## Crystals of space group Cm: selection by effective electron mass

One of 16 crystals of space group Cm is to be found whose effective electron mass is 0.53 mₑ, to within 0.02 mₑ. r2SCAN calculations in the unnamed code treat one candidate at a time. Earlier calculations give the minimum direct gap of each candidate:

| candidate | minimum direct gap (eV) |
|---|---|
| Zn5HgSe2S4 | 1.37 |
| Y4AlGaN6 | 2.39 |
| SiGe3Sn2N8 | 1.61 |
| B6PN5 | 2.37 |
| BeCu2SiSeS3 | 1.73 |
| Y7AlN8 | 1.87 |
| AlIn4Sb5 | 0.39 |
| Cd3HgTeS3 | 0.49 |
| GaIn3N4 | 0.33 |
| MgHg5S6 | 0.37 |
| Al3GaO6 | 5.02 |
| Zn3HgSe4 | 0.98 |
| MgSn3O4 | 1.41 |
| Y2SiSnO7 | 4.55 |
| Cd2PbTe2Se | 1.29 |
| AlGaIn2Sb3As | 0.40 |

For crystals of space group Cm, a larger minimum direct gap has mostly gone with a larger effective electron mass in earlier results, and the choice follows this.

The first candidate is Y4AlGaN6. Its effective electron mass comes out as 0.31 mₑ. The result is below the target. A larger minimum direct gap is needed, so Y2SiSnO7 (4.55 eV) comes next and gives 0.52 mₑ. The search is over: this is the crystal sought. Total: two runs.